For Ti2InC (P6_3/mmc), the pressure is sought at which the change in volume per atom equals -5.126 % to within 0.400 %. The runs were made in VASP 6.6.1 with PW91. The runs are limited to 3, 6, 9 and 12 GPa, and no other settings can be calculated.

A first run was made at 12 GPa, giving -7.538 %.

Since the first run, at an extreme setting, gave a value that was too low, the settings on one side only are left. The next run is made with 9 GPa, giving -5.937 %.

The next run was made further along, at 6 GPa, because the last step had not gone far enough. It gave -4.173 %.

Between the neighbouring settings 6 GPa and 9 GPa, the results pass the target of -5.126 %, yet neither is within the tolerance. It is estimated by linear interpolation that the target is reached at about 7.6 GPa. The closest value obtained is -5.937 %, with 9 GPa.